For BN (wurtzite), I need the biaxial strain in the (10-10) plane that brings the band gap to 4.820 eV, within 0.010 eV. The runs use PBEsol in Quantum ESPRESSO 7.5. My choice is limited to -3.6, -2.4, -1.2 and 0 %.

The first run, at −2.4 %, gives 4.886 eV. The result is too high. With only one point I do not know which way to move, so I run 0 %: 5.017 eV.

A linear estimate gives about −3.6 %. I take −3.6 %, the nearest setting, and get 4.818 eV. −3.6 % meets the target with 4.818 eV. I needed three runs.